In this example, runs with r2SCAN in VASP are made at different settings of pressure until the density of Na3Sb (Pmm2) lies within 0.020 g/cm³ of 2.951 g/cm³. Runs can be carried out at 0, 1, 2 and 4 GPa, and at no other setting.

At 0 GPa, the starting point, the result is 2.801 g/cm³.

The current value is too low, and pressure raises the density. Accordingly, 1 GPa is chosen next. It gives 2.940 g/cm³.

The result lies within the tolerance of the target value, and the search stops after two runs.